At which pressure does MgTiO3 (P4mm) have a mean nearest-neighbour distance of 1.8658 Å, within 0.0005 Å? We answer this question with LDA calculations in VASP. The calculations are possible at 0, 2.5, 5 and 10 GPa and at no other setting.

The search starts at 5 GPa, where the result is 1.8614 Å. The current value is too low, and pressure usually brings the atoms closer together. The next setting is therefore 0 GPa. It returns 1.8661 Å. This meets the target of 1.8658 Å within the tolerance, and the search finishes after two runs. If we interpolate between the runs, we find that exactly 1.8658 Å lies at about 0.32 GPa.